Our question is at what biaxial strain in the (11-20) plane the density of Ge2SnTe2Se (P-3m1) reaches 5.96 g/cm³, allowing a tolerance of 0.01 g/cm³. To answer it, we run calculations with PBEsol in SIESTA. Only 0, +1, +2 and +3 % are available as settings for the runs, and any answer must be chosen from among them.

To get started, we calculate at 0 % and obtain 6.22 g/cm³. Because the current value is too high, we need to push it the other way. Here a basic physical fact helps: stretching a crystal usually lowers its density. Following it, we choose +2 % and obtain 6.04 g/cm³. If we draw a straight line through the two most recent results, it meets the target near +2.9 %. We therefore run at +3 %, the closest available setting, and get 5.96 g/cm³. The result lies within the tolerance, which means the search is finished. Reaching 5.96 g/cm³ took three runs.

The following table sums up each run discussed so far, starting with the earliest.

```
strain (%)  density (g/cm³)
0                      6.22
2                      6.04
3                      5.96
```